The target is a density of 4.066 g/cm³ for LiAl2Ni (Heusler), within 0.010 g/cm³. The setting to vary is the pressure. Each run uses MS2 in GPAW. Runs are possible only at 0, 2, 4 and 8 GPa.

At 0 GPa, the first run gives 3.971 g/cm³. The result is too low. Recall that pressure raises the density. We therefore try 2 GPa and get 4.040 g/cm³. The direction was right, but the step was too short. So we go on to 4 GPa. The result is 4.105 g/cm³. The search ends without a match. 4.066 g/cm³ falls between the results of the neighbouring settings 2 GPa and 4 GPa, but neither is within the tolerance. The closest is 2 GPa, at 4.040 g/cm³. Interpolating in a straight line gives about 2.8 GPa.